Finding the pressure that gives KPb2PCl2 (P-6m2) a set change in volume per atom

The task was to find the pressure that brought the change in volume per atom of KPb2PCl2 (P-6m2) to -13.51 %, within 0.60 %. Calculations were done with PBEsol in VASP 6.6.1. The search was limited to the settings for which runs were possible, namely 2, 4, 6 and 8 GPa.

The first run, at 2 GPa, gave -5.02 %. Because the first run, at an extreme setting, already gave a value that was too high, the search could only move in one direction. 4 GPa came next and gave -8.97 %. Following a straight line through the previous two runs to about 6.3 GPa, we ran at the nearest setting, 6 GPa, and obtained -12.22 %. The previous step fell short, so 8 GPa, further along, came next. It gave -15.03 %. No available setting reached the target of -13.51 % within the tolerance. It lay between the results for the neighbouring settings 6 GPa and 8 GPa, of which 6 GPa was closer at -12.22 %. Drawing a straight line between the two gave about 6.9 GPa.